# Finding a target electronic permittivity among crystals of space group R-3m

I tried to identify which of 9 crystals of space group R-3m has an electronic permittivity matching 4.52 within 0.10. For this I ran r2SCAN+D3(BJ)-ATM calculations in the unnamed plane-wave code, one candidate at a time. The crystal structures used here had already been relaxed with r2SCAN. Earlier calculations give the band gap for every candidate. I list them below.

```
candidate    band gap (eV)
AgGaS2                 1.2
Sr3Ta2O8               4.9
Ba3As2O8               5.2
LaCuO2                 2.7
Ba3P2O8                5.9
Ca3LiMgB3N6            2.6
InAgS2                 1.4
Ba3Ta2O8               5.2
YCuO2                  2.9
```

Among crystals of space group R-3m, a larger band gap mostly goes with a lower electronic permittivity, according to earlier results. This helped me decide which candidate to try.

I started with InAgS2, which gave 6.26. Because the result was too high, I looked for a larger band gap and chose LaCuO2 at 2.7 eV. I got 4.57. So this is the crystal I was searching for, and I stopped at this point.